This part of the work searches over pressure for Pd3Se2 (R32) until its volume per atom matches 18.9 Å³ to within 0.1 Å³, using r2SCAN calculations in the unnamed code. The available settings are 0, 2.5, 5, 7.5 and 10 GPa, and nothing in between can be run.

Starting from 2.5 GPa, we get 18.5 Å³. Our current value is too low, and pressure lowers the volume per atom. That tells us which side to search, so the next setting was 0 GPa, giving 18.9 Å³. With that inside the tolerance, we can stop. The search used two runs altogether.